Target: a defect formation energy of 7.547 eV, within 0.200 eV, among 10 point defects in crystals that contain indium. Each candidate is calculated separately with PBEsol in VASP.

Earlier calculations give the following values of the outward shift of the neighbours for the candidates.

<table>
<tr><th>candidate</th><th>crystal structure</th><th>defect</th><th>mean outward shift of neighbours (Å)</th></tr>
<tr><td>AlGa2InP4</td><td>Amm2</td><td>In-on-Al antisite, cell of 32 atoms</td><td>0.13</td></tr>
<tr><td>AlIn4P5</td><td>R3m</td><td>P vacancy (site 1 of 5), cell of 29 atoms</td><td>−0.30</td></tr>
<tr><td>Ga3In3AsP5</td><td>P3m1</td><td>P vacancy (site 4 of 5), cell of 35 atoms</td><td>−0.26</td></tr>
<tr><td>GaIn4As2P3</td><td>R3m</td><td>P-on-In antisite (site 1 of 4), cell of 30 atoms</td><td>−0.11</td></tr>
<tr><td>AlGa6InN8</td><td>P-42m</td><td>N vacancy (next to 1 Al and 3 Ga), cell of 31 atoms</td><td>−0.03</td></tr>
<tr><td>Sc2InN3</td><td>P2_1/m</td><td>In vacancy, cell of 23 atoms</td><td>0.09</td></tr>
<tr><td>GaIn7N8</td><td>P3m1</td><td>In vacancy (site 5 of 7), cell of 47 atoms</td><td>0.21</td></tr>
<tr><td>Ga2InN3</td><td>P6_3mc</td><td>Ga vacancy (site 1 of 2), cell of 35 atoms</td><td>0.27</td></tr>
<tr><td>AlInCu2O4</td><td>P-3m1</td><td>Cu-on-In antisite, cell of 32 atoms</td><td>−0.09</td></tr>
<tr><td>YIn2N3</td><td>P-3m1</td><td>N vacancy (next to 3 In and 3 Y), cell of 23 atoms</td><td>0.01</td></tr>
</table>

For point defects in crystals that contain indium, earlier results indicate that the defect formation energy is mostly higher when the outward shift of the neighbours is larger. This is used to select candidates.

Run 1: the P-on-In antisite in GaIn4As2P3, defect formation energy 1.771 eV. The value is below the target. The next candidate, the Ga vacancy in Ga2InN3, has a larger outward shift of the neighbours (0.27 Å) and gives 7.424 eV. This meets the target within the tolerance, and the search among the crystals ends here.